At which biaxial strain in the (0001) plane does the volume per atom of Li2ZrN2 (P-3m1) come to 9.77 Å³, within 0.02 Å³? I answered this with PBEsol calculations in VASP. The available settings are -1.6, -0.8, 0, +0.8 and +1.6 %. No runs are possible between or beyond these values.

At 0 %, the first run gave 9.98 Å³.

At this point the result was too high. It is known that stretching a crystal usually gives it more volume, and that told me which side to search on. The next setting was -1.6 %, with a result of 9.76 Å³.

Since this lies within the tolerance, no further runs were needed. The search took two runs in total.

Exactly 9.77 Å³ would be reached at about -1.527 %, by interpolation between the runs.